### Finding the biaxial strain in the (001) plane for a set density of states near the Fermi level in Nb3Sn (Pm-3n)

This entry finds the biaxial strain in the (001) plane at which the density of states near the Fermi level of Nb3Sn (Pm-3n) reaches 1.32 states/eV per atom, within 0.01 states/eV per atom. Calculations with PBEsol in the unnamed plane-wave code supply each value. Runs are possible at 0, +0.5, +1 and +1.5 % only.

Starting at +1.5 %, the calculation gives 1.28 states/eV per atom.

The opening run takes the outermost setting and falls short of the target. No setting lies further out, so the next candidate is +1 %. It gives 1.32 states/eV per atom.

The value falls within the tolerance of the target, which ends the search.